Which share of B replaced by Al gives BN (zinc blende) a mean nearest-neighbour distance of 1.64 Å, within 0.02 Å? Calculations with r2SCAN in the unnamed plane-wave code will tell us. Here the choice is fixed in advance: a run is possible at 0, 25, 50, 75 and 100 % and at no other setting.

Starting with 75 %, the result is 1.74 Å.

The result is too high. To find out which way to go, we need a second point, taken at 25 %, and it comes out at 1.64 Å.

So we are within the tolerance of the target and can stop here.